# The minimum direct gap across crystals that contain arsenic: looking for a given value

Which of 12 crystals that contain arsenic has a minimum direct gap of 0.930 eV, within 0.060 eV? To find out, I calculated the minimum direct gap for one candidate at a time. I used LDA in GPAW 26.7.0.

For each candidate, the formation energy is already known from earlier work. The table shows these values.

```
candidate   structure  formation energy (eV/atom)
NaLi2As       Heusler                     -0.6404
B3SbAs2          Imm2                      0.1306
SbAsO4         I4_1/a                     -1.4685
LiBeAs         P4/nmm                     -0.5098
AlGa4As5           Cm                     -0.3442
Al2AsP            R3m                     -0.5329
Al6SbAs5         P3m1                     -0.3963
GaAl3As4           Cm                     -0.4228
GaBAsN          P-6m2                      0.1342
Ba2TaAsO6       Fm-3m                     -2.8246
Al3GaSbAs3         Cm                     -0.3494
Ga2Sb2As3P         Pm                     -0.0549
```

Among crystals that contain arsenic, a higher formation energy mostly goes with a smaller minimum direct gap. This is known from earlier results. It helps us choose the next candidate.

For the first run, I chose Al6SbAs5. Its calculated minimum direct gap is 0.835 eV. Since the value is too low, the search moves to a lower formation energy. The next candidate is Al2AsP, with -0.5329 eV/atom. It gives 2.118 eV. Since the value is too high, the search moves to a higher formation energy. The next candidate is GaAl3As4, with -0.4228 eV/atom. It gives 1.029 eV. After three runs, no matching crystal was found. The search rule and the earlier results set the expected formation energy between -0.4228 eV/atom and -0.3963 eV/atom. However, no untried candidate has a formation energy in this interval. The nearest result belongs to Al6SbAs5, with a value of 0.835 eV.